Among 8 crystals that contain tungsten, we want one whose effective hole mass is 1.85 mₑ, within 0.01 mₑ. The effective hole mass is calculated for each candidate in turn, with r2SCAN+rVV10 in VASP 6.6.1. All structures used here come from an earlier relaxation with r2SCAN+D3(BJ).

We already have the minimum direct gap of every candidate from earlier calculations. The table sums it up.

| candidate | structure | minimum direct gap (eV) |
|---|---|---|
| W2Mo2Se7S | Pm | 1.36 |
| WMoSe2S2 | Cm | 1.60 |
| WAsBr | P6_3mc | 1.15 |
| W2SeS3 | Cm | 1.73 |
| WMo3S8 | Imm2 | 1.66 |
| WMo3Se2S6 | Pmm2 | 1.40 |
| WSeS | Cm | 1.67 |
| W4SeS7 | Cm | 1.67 |

For crystals that contain tungsten, earlier results point to a trend: as the minimum direct gap goes up, the effective hole mass mostly goes down. So a larger minimum direct gap suggests a smaller effective hole mass, and we pick accordingly.

Starting with W2Mo2Se7S, we get an effective hole mass of 0.86 mₑ. Too low. Next is WAsBr, whose minimum direct gap is smaller at 1.15 eV, and it gives 1.85 mₑ. This crystal fits the requirement, which wraps up the search after two runs.